Determination of the biaxial strain in the (001) plane at which Fe5B2P (I4/mcm) attains a prescribed volume per atom

The aim is to find the biaxial strain in the (001) plane that brings the volume per atom of Fe5B2P (I4/mcm) to 9.613 Å³, within 0.020 Å³. This is done by a sequence of calculations with PET-OMat-S in UPET. The settings open to calculation are restricted to 0, +1.5, +3 and +4.5 %.

The search is begun at +4.5 %, where 9.910 Å³ is obtained. The value obtained so far is too high. Since stretching a crystal usually gives it more volume, the next run is made at +3 %, which gives 9.763 Å³. From a straight line through the two most recent results, the target is expected at about +1.5 %. At +1.5 %, the closest setting available, 9.621 Å³ is obtained. Since this falls within the tolerance, the search is complete, three runs having been made.